This page records a search for the thickness of a film with (110) faces that gives CsI (CsCl type) a band gap of 3.514 eV, within 0.002 eV. All runs were made with PBE in GPAW. The crystal structures had been relaxed with PBEsol before these calculations. No settings other than 9.6, 12.7, 15.9 and 19.1 Å are accessible for the runs.

The search is started at 15.9 Å, where 3.521 eV results.

This is too high, and with one run it is not yet known which way to go. A second run is made at 12.7 Å, giving 3.515 eV. The target of 3.514 eV is reached within the tolerance. No further settings were tried.